We ask at which biaxial strain in the (0001) plane the density of SiC (R3m) reaches 3.27 g/cm³, within 0.01 g/cm³, and answer this with calculations using Tersoff in LAMMPS 22 Jul 2025. We restrict the runs to 0, +1.2, +2.4 and +3.6 %, and no intermediate settings are computed.

The search starts at 0 %, where the result is 3.40 g/cm³. The current result is too high, and stretching a crystal usually lowers its density. The next run therefore uses +1.2 % and yields 3.33 g/cm³. A linear estimate places the target at about +2.2 %. Taking the nearest available setting, +2.4 %, we obtain 3.27 g/cm³. With this result inside the tolerance, the search concludes.